The target is a lattice parameter a of 4.263 Å for InNi2 (P6_3/mmc), with a tolerance of 0.002 Å. The setting varied is the pressure. Each run uses r2SCAN in VASP. Only the settings 0, 1.5, 3, 4.5 and 6 GPa were available for the runs.

At 0 GPa, the calculation yields 4.268 Å.

The result so far is too high. It is known that pressure usually shortens the lattice parameters. The next run therefore uses 1.5 GPa. It gives 4.256 Å. The settings 0 GPa and 1.5 GPa are neighbours, and their results bracket the target of 4.263 Å. Both results miss the tolerance. The closest result, 4.268 Å, comes from 0 GPa. Interpolating linearly between the two gives an estimate of about 0.6 GPa.